Which of 14 crystals of space group C2/m has a band gap of 1.02 eV, within 0.10 eV? The band gap is calculated for one candidate at a time with LDA in Quantum ESPRESSO.

Earlier calculations give the formation energy of every candidate. These values are collected in the following table.

```
candidate   formation energy (eV/atom)
VIr3O8                           -1.55
Co2PdPtO4                        -1.17
Sc3AlIn2N6                       -1.33
Li2CuO2                          -1.50
NbW2Mo3                          -0.06
In2Si2O7                         -2.62
La2AlGaO6                        -3.39
La2AlGaS6                        -1.56
AlInCu2O4                        -1.82
TiO2                             -3.43
AuSe                             -0.03
La2AlGaSe6                       -1.22
ScGaN2                           -1.29
TiIr3O8                          -1.70
```

Among crystals of space group C2/m, a higher formation energy has in earlier results mostly gone together with a smaller band gap. The search draws on this tendency.

For VIr3O8, the first candidate, the calculation yields 0.00 eV.

Too low a result points to a crystal with a lower formation energy. The choice is In2Si2O7, with -2.62 eV/atom. It yields 3.12 eV.

The straight line through the previous two results points to a formation energy of about -1.90 eV/atom. The nearest candidate left is AlInCu2O4, whose formation energy is -1.82 eV/atom. The result is 1.11 eV.

This lies within the tolerance. This crystal is the one that was sought.